To find the pressure that gives Mg2Co3Cu3C2 (P-4m2) a volume per atom of 11.099 Å³ (within 0.020 Å³), I ran a series of PET-OMat-S calculations in UPET 0.3.1. The set of settings is fixed at 0, 2.5, 5 and 7.5 GPa, and runs outside that set are not possible.

At 2.5 GPa the result is 11.267 Å³. The value so far is too high. Since pressure lowers the volume per atom, the next setting to try is 5 GPa, which gives 11.107 Å³. That counts as a match for the target, and the search is finished after two runs.